This search targets a density of 4.313 g/cm³, within 0.010 g/cm³, for ScAlO3 (I4/mcm), varying the pressure. All runs use MACE-MPA-0+D3(BJ) in MACE. Runs can be performed at 0, 3, 6 and 12 GPa, and at no other setting.

A first calculation at 0 GPa gives 4.257 g/cm³. It is known that pressure raises the density. As the value was too low, the search moved to 3 GPa, and the result was 4.317 g/cm³. This meets the target within the tolerance. In total, two runs were needed. Interpolation between the runs gives about 2.80 GPa as the setting for exactly 4.313 g/cm³.